Using PBEsol+DMFT in w2dynamics, we calculate the band gap of 12 crystals of four elements, one at a time, until we find one at 2.3 eV within 0.1 eV. The atomic positions and cell shapes were relaxed in advance, using HSE06. The calculations assume a paramagnet at 600 K. The following table gives the known mean atomic mass for every candidate.

| candidate | mean atomic mass (u) |
|---|---|
| Li2TaNbSe6 (R3) | 76.2 |
| Mg2HfTiO6 (R3) | 37.1 |
| MnCu2SiS4 (Pmn2_1) | 42.3 |
| Ca2YRuO6 (C2/m) | 36.6 |
| Ba2CuP2O8 (C2/m) | 40.6 |
| Rh3IrSb4Se4 (R3) | 108.7 |
| SrMnWO6 (P312) | 46.9 |
| ZrMnIrSi (F-43m) | 91.6 |
| ZrMnIrGe (F-43m) | 102.8 |
| Sr2ScRuO6 (Fm-3m) | 41.7 |
| Ti4PdPt3Ge4 (P-43m) | 97.8 |
| Zr4PdPt3Ge4 (P-43m) | 112.3 |

Earlier results for crystals of four elements show that those with a higher mean atomic mass mostly have a smaller band gap. We use this to guide the choice among the candidates.

We begin with Ba2CuP2O8, which gives 3.8 eV. The value lies above the target, so we turn to Li2TaNbSe6, whose mean atomic mass of 76.2 u is higher. It comes out at 0.9 eV. The result is below the target. We therefore move to a lower mean atomic mass and try SrMnWO6 (46.9 u), which gives 2.4 eV. That makes this crystal the one we wanted, and the search is done.